Using VASP 6.6.1 with PBE+D3(BJ), I looked for the biaxial strain in the (0001) plane at which the strain normal to the plane of TiPt2Se6 (P-3m1) came to 3.1 %, allowing a deviation of 0.3 %. I was limited to runs at -2.4, -1.2, +1.2 and +2.4 %, so no intermediate settings were tried.

Starting at +2.4 %, I got -2.6 %. The result so far was too low, and a crystal that is stretched in a plane usually gets thinner across it. That pointed to -1.2 % as the next setting, which gave 1.4 %. Drawing a straight line through the last two results put the target at roughly -2.7 %, so I ran the closest available setting, -2.4 %. It gave 3.0 %. That was within the tolerance of the target, so the search stopped there.

For reference, these were all the runs, in the order they were done:

```
strain (%)  normal strain (%)
2.4                      -2.6
-1.2                      1.4
-2.4                      3.0
```